## Adjusting the strain along a shortest lattice vector under uniaxial stress to obtain a target minimum direct gap for W2MoS6 (single layer)

The question addressed here was at which strain along a shortest lattice vector under uniaxial stress the minimum direct gap of W2MoS6 (single layer) would equal 1.801 eV to within 0.010 eV. It was answered with PBEsol calculations in VASP. The grid of settings comprised 0, +1.2, +2.4 and +4.8 % only.

The first run, at +2.4 %, gave 1.746 eV. Since the value was below the target and one run gave no indication of direction, a second calculation was performed at +4.8 %, yielding 1.609 eV.

The straight line through the previous two runs crossed the target at about +1.4 %. At +1.2 %, the setting nearest to this, the value was 1.801 eV. This agreed with the target of 1.801 eV within the tolerance, and no more runs were needed after three runs.

The table below lists the complete set of runs, ordered as they were carried out.

```json
[
  {"strain (%)": 2.4, "minimum direct gap (eV)": 1.746},
  {"strain (%)": 4.8, "minimum direct gap (eV)": 1.609},
  {"strain (%)": 1.2, "minimum direct gap (eV)": 1.801}
]
```